## Selecting a crystal with a set maximum zone-centre phonon frequency without LO shift from crystals of space group C2/m

Among 14 crystals of space group C2/m, the workflow seeks one with a maximum zone-centre phonon frequency without LO shift within 20.00 cm⁻¹ of 499.28 cm⁻¹, calculating the maximum zone-centre phonon frequency without LO shift with PET-OMat-S in UPET for one candidate at a time.

The mean nearest-neighbour distance of every candidate is known from earlier calculations and is listed below.

```
candidate   mean nearest-neighbour distance (Å)
Au4Pd                                     2.865
Fe5Ni2                                    2.467
V2NiSnO8                                  1.789
TaMnSi4                                   2.557
Na5I2Cl3                                  2.905
ZrNbN2                                    2.229
Nb3V2N5                                   2.117
Al4Cu5Ir                                  2.463
Si3Ge2                                    2.391
AlIn2Cu3O6                                1.920
Ta3NbC4                                   2.235
NiWSi4                                    2.368
CaScGa8                                   2.627
Zr3HfN4                                   2.259
```

Earlier results for crystals of space group C2/m indicate that those with a larger mean nearest-neighbour distance mostly have a lower maximum zone-centre phonon frequency without LO shift, and the search uses this. The search starts with Au4Pd, whose maximum zone-centre phonon frequency without LO shift comes out as 156.88 cm⁻¹. Next, with a smaller mean nearest-neighbour distance: NiWSi4 (2.368 Å), giving 398.46 cm⁻¹. A straight line through the last two results puts the target at a mean nearest-neighbour distance of about 2.161 Å. Of the remaining candidates, Nb3V2N5 comes nearest (2.117 Å) and gives 576.89 cm⁻¹. The last two results give a linear estimate of about 2.226 Å for the mean nearest-neighbour distance, so ZrNbN2, at 2.229 Å, is next. It gives 525.46 cm⁻¹. From a straight line through the last two runs, the target lies near a mean nearest-neighbour distance of 2.286 Å. Zr3HfN4 (2.259 Å) is nearest among the rest and gives 503.15 cm⁻¹. This is the crystal being looked for. The search ends after five runs.